Choosing the biaxial strain in the (10-10) plane that gives AlGaAg2O4 (P-6m2) a target minimum direct gap

The aim is to find the biaxial strain in the (10-10) plane at which the minimum direct gap of AlGaAg2O4 (P-6m2) reaches 1.997 eV within 0.020 eV. Each run uses PBE in VASP. Only the settings -1.6, -0.8, 0, +0.8 and +1.6 % are available for calculation.

At +1.6 %, the first run yields 1.634 eV. At the starting setting, which lies at one end of the range, the value came out too low. All remaining candidates lie on one side of this setting. Of these, +0.8 % was run next. Its result is 1.768 eV. Drawing a straight line through the last two runs gives about -0.57 %. At -0.8 %, the nearest available setting, the result is 2.000 eV. The target is met within the tolerance. The search ends with this run.

The following table gives every run described above, in the order of execution.

```
strain (%)	minimum direct gap (eV)
1.6	1.634
0.8	1.768
-0.8	2.000
```